Crystals of space group Fmmm that contain iodine screened by lattice parameter c

Here we search 8 crystals of space group Fmmm that contain iodine for a lattice parameter c of 11.955 Å. The tolerance is 0.200 Å. We calculate one candidate after the other with PBE in VASP. The mean atomic mass is already known for every candidate. Here it is:

| candidate | mean atomic mass (u) |
|---|---|
| NaAlAsI | 62.9 |
| CaSbI | 96.2 |
| CaPI | 66.0 |
| CsAuIBr2 | 123.3 |
| CsGeI2Br | 107.8 |
| CsSnPbI5 | 136.7 |
| InTlAsI | 130.3 |
| CaBiI | 125.3 |

Earlier results give us a rule of thumb for crystals of space group Fmmm that contain iodine. When the mean atomic mass is higher, the lattice parameter c is mostly larger too. This guides which candidate we try.

First candidate: InTlAsI. Its lattice parameter c is 12.382 Å.

That is too high. So next we pick a crystal with a lower mean atomic mass: CaBiI, at 125.3 u. It gives 11.967 Å.

The search is over after two runs: this crystal is the one we were looking for.